**Search over biaxial strain in the (100) plane for a prescribed minimum direct gap of MgSiAs2 (I-42d)**

At which biaxial strain in the (100) plane does MgSiAs2 (I-42d) attain a minimum direct gap of 1.63 eV, within a tolerance of 0.02 eV? Calculations with HSE06 in VASP are used to answer this. Calculations are available only at the following settings: -4.5, -3, -1.5 and 0 %.

At 0 %, the starting point, the calculation returns 1.85 eV. With the first run placed at the limit of the range and its value above the target, the choice of direction is fixed. The workflow proceeds to -1.5 %, for which the result is 1.74 eV. From the last two points, a linear estimate puts the target at roughly -3.0 %. Using -3 %, the nearest available setting, the calculation gives 1.63 eV. The result matches the target within the tolerance, and the workflow stops after three runs.